Calculations with SevenNet-0+D3(BJ) in SevenNet were made, one candidate at a time, to find which of 8 crystals of space group Cmm2 that contain oxygen reached a maximum zone-centre phonon frequency without LO shift of 876.60 cm⁻¹, within 6.00 cm⁻¹. Earlier calculations had provided the bulk modulus for every candidate. These values are given in the following table.

| candidate | bulk modulus (GPa) |
|---|---|
| Hf2GeSnO8 | 199 |
| SiSnPb2O8 | 153 |
| Zr2SiSnO8 | 213 |
| Ba3Ti2SnO9 | 130 |
| Hf2SiSnO8 | 224 |
| HfSi2GeO8 | 252 |
| Ba3HfTi2O9 | 137 |
| Ti2SiSnO8 | 222 |

In selecting candidates, I relied on the trend found earlier for crystals of space group Cmm2 that contain oxygen: those with a higher bulk modulus mostly showed a higher maximum zone-centre phonon frequency without LO shift.

For the first candidate, Ti2SiSnO8, the calculation gave a maximum zone-centre phonon frequency without LO shift of 809.49 cm⁻¹.

The result was too low. A candidate with a higher bulk modulus was therefore chosen, HfSi2GeO8 at 252 GPa, and it gave 895.06 cm⁻¹.

The result was too high. A candidate with a lower bulk modulus was therefore chosen, Hf2SiSnO8 at 224 GPa, and it gave 812.62 cm⁻¹.

The search ended without a match. Based on the results and the rule that guided the search, the wanted crystal should have had a bulk modulus between 224 GPa and 252 GPa, but none of the untried candidates fell in that range. The closest result was that of HfSi2GeO8, at 895.06 cm⁻¹.